**Finding the thickness of a film with (110) faces that gives BP (zinc blende) its wanted ionisation energy**

The aim is to find the thickness of a film with (110) faces at which BP (zinc blende) attains an ionisation energy of 5.542 eV, to within 0.010 eV. Calculations with PBEsol in GPAW 26.7.0 provide the answer. We restrict the runs to 6.4, 11.2, 16 and 20.8 Å, and no intermediate settings are computed.

The first run, at 16 Å, gives 5.484 eV. The value lies below the target. One run alone does not reveal the direction, so we try 20.8 Å next and obtain 5.471 eV. The direction of the last step is wrong. A run at 11.2 Å, on the opposite side, gives 5.543 eV. This is within the tolerance of the target value, so the search ends.